Strain along [11-20] under uniaxial stress needed for a given uniaxial stress in CoCu (R-3m)

The aim is to find the strain along [11-20] under uniaxial stress at which CoCu (R-3m) has a uniaxial stress of 3.0 GPa, within 0.3 GPa. Method: MACE-MPA-0 in MACE 0.3.16. The available settings are -1.5, -0.75, +0.75 and +1.5 %, and no others can be run.

Starting at -0.75 % gives -1.8 GPa. The current value is too low. It is known that more stretching needs more tensile stress. This points to +1.5 %, and the run there gives 3.1 GPa. The result lies within the tolerance, so no further run is needed.